# Search among point defects in crystals that contain silicon for a given maximum gap near the Fermi level

Task: among 9 point defects in crystals that contain silicon, find one with a maximum gap near the Fermi level of 2.269 eV, within 0.200 eV. Method: r2SCAN. Program: the unnamed code. One candidate per run.

The distance to the site's neighbours of every candidate is known from earlier calculations:

```
candidate	crystal structure	defect	mean distance to neighbours (Å)
ZnCu2SiTe4	I-42m	S-doped, cell of 32 atoms	2.327
HfSiC2	P3m1	P-doped, cell of 36 atoms	2.418
Hf3SiO8	Immm	Sb-doped, cell of 48 atoms	2.091
Ca3SiO	Imma	S-doped, cell of 30 atoms	2.596
SiC	R3m	O-doped, cell of 70 atoms	2.005
Y2Si2O7	C2/m	12.5% Ga	1.815
SiGe4	I-4m2	P-doped, cell of 30 atoms	2.428
SiGe	P-6m2	4.17% Al, +0.8% biaxial strain in the (0001) plane	2.449
BeSiN2	Pna2_1	Ge-doped, cell of 32 atoms	1.837
```

The choice uses a trend seen before in point defects in crystals that contain silicon. Crystals of this kind with a larger distance to the site's neighbours mostly have a smaller maximum gap near the Fermi level. First candidate: P-doped HfSiC2. Its maximum gap near the Fermi level comes out at 1.363 eV. The last result is too low, so the search moves to a smaller distance to the site's neighbours. Sb-doped Hf3SiO8 (2.091 Å) gives 2.076 eV. This crystal is the one sought. The search ends.